## Volume per atom of NiPtSiGe (Pm) as a function of biaxial strain in the (100) plane

This section determines, by PBEsol calculations in VASP, the biaxial strain in the (100) plane that brings the volume per atom of NiPtSiGe (Pm) to 14.31 Å³ within 0.02 Å³. Runs can be performed at 0, +1, +2 and +3 %, and at no other setting.

Starting at 0 %, the result is 14.00 Å³. It is known that stretching a crystal usually gives it more volume. With the present value too low, the next run uses +1 % and gives 14.16 Å³.

The linear estimate based on the last two runs is +1.9 %. At +2 %, the nearest setting available, the result is 14.31 Å³. The deviation from 14.31 Å³ is within the tolerance. The search is complete after three runs.